## Which share of As replaced by P gives AlGa3SbAs3 (Pmm2) the mean nearest-neighbour distance I wanted

I searched for the share of As replaced by P at which the mean nearest-neighbour distance of AlGa3SbAs3 (Pmm2) comes to 2.435 Å, with a tolerance of 0.004 Å, running PBEsol in the unnamed code. For this I'm restricted to runs at 0, 33.3, 66.7 and 100 %.

My first run was at 100 %, which gives 2.393 Å. A run at one limit of the range gave a value that is too low. The search can only move inward from there. Next comes 66.7 %, with a result of 2.422 Å. That step went the right way but not far enough, so I went further, to 0 %. It gives 2.475 Å. Because 0 % and 66.7 % enclose the target, I went to 33.3 %, which lies between them. The result is 2.435 Å. That is within the tolerance, so I stopped there.